Finding the biaxial strain in the (001) plane that gives B4SbAs3 (Cm) a target band gap

To find the biaxial strain in the (001) plane at which B4SbAs3 (Cm) has a band gap of 0.787 eV (within 0.020 eV), I ran a series of PBEsol calculations in Quantum ESPRESSO. Please keep in mind that only -3, -2, -1 and 0 % can be computed. Intermediate settings are not accessible.

At −2 %, the calculation gives 0.530 eV. Too low, but with only one run the direction is unknown. A run at −3 % gave 0.380 eV. A straight line through the last two runs reaches the target at about −0.3 %. The nearest available setting is 0 %, which gave 0.779 eV. This lies within the tolerance, so the search ends here.